Screening crystals that contain aluminium for a given value of effective hole mass

Among 13 crystals that contain aluminium, the aim is to find a crystal with an effective hole mass of 0.39 mₑ, within 0.02 mₑ. The calculations use PBEsol+D3(BJ) in GPAW 26.7.0 and treat one candidate at a time.

The following table lists the band gap of each candidate, taken from earlier calculations.

```
candidate             band gap (eV)
Al5GaAs3P3 (P3m1)               1.2
Al2Te3 (R3)                     0.6
Al5GaN6 (P31m)                  3.8
AlGa3AsP3 (Cm)                  1.4
CsKNaAlH6 (F-43m)               2.3
AlGa2As3 (Imm2)                 1.1
AlTlAsP (R3m)                   0.3
Al2GaIn3As3P3 (Cm)              0.6
Al2GaN3 (Cmc2_1)                3.4
AlGa2B3As3N3 (P-62m)            0.5
AlSb (wurtzite)                 1.1
LiAlC (half-Heusler)            0.7
Al2GaB3As3N3 (P-62m)            0.4
```

Earlier results for crystals that contain aluminium show that those with a larger band gap mostly have a larger effective hole mass. This guides the choice of the next candidate.

The search starts with LiAlC, which gives an effective hole mass of 0.43 mₑ. The result is too high. Turning to a smaller band gap, the next candidate is AlGa2B3As3N3 (0.5 eV), which gives 0.19 mₑ. This is below the target, and Al2Te3 is chosen next for its larger band gap of 0.6 eV. It yields 0.39 mₑ. The crystal therefore meets the condition, and no further candidates need to be checked.